We ask at which strain along [100] under uniaxial stress the volume per atom of Ni2Cu3 (C2/m) reaches 10.90 Å³, within 0.01 Å³. We answer this with r2SCAN calculations in VASP. Calculations are available only at -3, -2, -1 and 0 %.

Our first run uses 0 % and returns 11.00 Å³.

The current result is too high. It is known that stretching a crystal usually gives it more volume. This points to -2 %, which yields 10.90 Å³.

With this result inside the tolerance, the search stops.